Among 13 crystals of four elements, we seek a crystal whose maximum zone-centre phonon frequency without LO shift equals 581 cm⁻¹ to within 20 cm⁻¹. Candidates are calculated one after the other with SevenNet-0, using SevenNet 0.13.0.

The volume per atom of each candidate is known from earlier calculations and is listed in the following table.

| candidate | structure | volume per atom (Å³) |
|---|---|---|
| HfSnPb2O6 | I4mm | 14.3 |
| RbKAl2F8 | Cmmm | 14.1 |
| CrIrBi2O6 | P4mm | 13.0 |
| ZrTiZn2O6 | R3 | 11.8 |
| Sr2ZrGeS6 | P-3m1 | 24.2 |
| Fe2Co3Cu2Pt7 | P4mm | 13.7 |
| Au5HgSbO6 | P-31c | 15.4 |
| ZnCdTeSe | R3m | 29.7 |
| SiGeSn2O8 | I-4m2 | 11.5 |
| TiNbCr2C2 | P4mm | 11.0 |
| SmY2ClO4 | P4/mmm | 17.6 |
| ZnAg2SiS4 | I-42m | 21.3 |
| Zr2TiPb3O9 | Amm2 | 14.5 |

The selection relies on a trend found earlier for crystals of four elements: a larger volume per atom mostly accompanies a lower maximum zone-centre phonon frequency without LO shift. The search begins with SmY2ClO4. Its maximum zone-centre phonon frequency without LO shift is 524 cm⁻¹. Too low a result calls for a smaller volume per atom. The candidate Au5HgSbO6, at 15.4 Å³, gives 568 cm⁻¹. With this result the search among the crystals is complete, after two runs.